Which of 11 films that contain aluminium has an ionisation energy of 3.790 eV, within 0.060 eV? To answer this, the ionisation energy is computed for each candidate in turn, with PBEsol in SIESTA. The crystal structures were relaxed beforehand with r2SCAN, a different method from the one used for these values.

The candidates and their band gaps, taken from earlier calculations, are as follows.

| candidate | crystal structure | film | band gap (eV) |
|---|---|---|---|
| AlGa2As2P(010) | Cm | 7.9 Å | 1.147 |
| AlGaIn2P4(010) | Cm | 8.0 Å | 1.339 |
| Sc3Al2N5(100) | C2/m | 8.8 Å | 0.900 |
| AlInSbP(11-20) | R3m | 8.5 Å | 1.114 |
| SrAlSnH(11-20) | P3m1 | 8.9 Å | 0.431 |
| Al2CO(11-20) | P-6m2 | 5.2 Å | 1.834 |
| YSc2AlInN5(010) | Imm2 | 4.6 Å | 1.063 |
| Sc2AlIn3N6(010) | C2/m | 14.4 Å | 0.440 |
| AlGaAsP(010) | Cm | 17.7 Å | 0.961 |
| Al2Ga3Sb5(100) | Imm2 | 4.3 Å | 1.239 |
| AlGa2As3(110) | Cmc2_1 | 11.8 Å | 1.356 |

The choice was guided by a trend found in earlier results for films that contain aluminium: where the band gap is larger, the ionisation energy is mostly higher as well.

Starting with Al2CO(11-20), the calculated value is 4.821 eV. The value exceeds the target. The next candidate therefore has a smaller band gap: Al2Ga3Sb5(100), at 1.239 eV, which gives 4.862 eV. Contrary to the rule of thumb, Al2Ga3Sb5(100) gives a value further from the target. The band gap is therefore not the sole factor, and the search goes on. Since the result is too high, Sc2AlIn3N6(010) is chosen next for its smaller band gap of 0.440 eV. Its calculated value is 3.682 eV. Since the result is too low, AlGaAsP(010) is chosen next for its larger band gap of 0.961 eV. Its calculated value is 5.168 eV. The result lies above the target, so Sc3Al2N5(100), whose band gap is smaller at 0.900 eV, is calculated next. It yields 3.769 eV. As the result lies within the tolerance, the search ended with this crystal.